Find the share of Hf replaced by Zr for which the volume per atom of Hf3WO8 (P-4m2) is 10.928 Å³, to within 0.020 Å³. The volume per atom comes from PBE calculations in CP2K. The available settings are 0, 33.3, 66.7 and 100 %. There are no runs at any other setting.

First run, at 100 %: 11.146 Å³. We started at one end of the settings and landed too high. So the search continues on the only side left, with 33.3 %, giving 10.930 Å³. That meets the target of 10.928 Å³ within the tolerance, which ends the search.